# Looking through crystals that contain gallium for a set Young's modulus

Among 12 crystals that contain gallium, we look for a Young's modulus of 48.95 GPa, within 7.00 GPa. Calculations with SevenNet-l3i5 in SevenNet 0.13.0 handle one candidate at a time. For each candidate, the formation energy comes from earlier calculations. They are listed below.

| candidate | structure | formation energy (eV/atom) |
|---|---|---|
| YAlGa4N6 | Cm | -0.786 |
| GaIn2As2P | Cm | -0.287 |
| YSc4GaN6 | C2 | -1.544 |
| Al2GaIn5Sb5P3 | Pm | -0.181 |
| Ga4In2Sb5P | Pm | -0.156 |
| Al5GaPN5 | Cm | -0.999 |
| Ca3Ga | Fm-3m | -0.147 |
| Ga4CO4 | Cmc2_1 | -1.332 |
| Ga3In2Sb5 | R3m | -0.113 |
| Ga2CdGeN4 | I-4 | -0.195 |
| Zn2Al2GaInO8 | C2/m | -2.095 |
| Al2Ga3InP6 | Pm | -0.460 |

Past calculations on crystals that contain gallium point to a trend. A higher formation energy mostly comes with a lower Young's modulus. This guides the choice of candidates. The search opens with GaIn2As2P. Its Young's modulus is 75.24 GPa. This is above the target. A candidate with a higher formation energy should help, and Ca3Ga has one, at -0.147 eV/atom. Its result is 9.64 GPa. Drawing a straight line through the last two results suggests a formation energy of about -0.231 eV/atom. Next is Ga2CdGeN4, which comes nearest with -0.195 eV/atom. It returns 200.02 GPa. That is too high, so the next candidate should have a higher formation energy. The choice is Ga4In2Sb5P, whose formation energy is -0.156 eV/atom. It gives 47.35 GPa. That makes this crystal the answer. It took four runs to find it.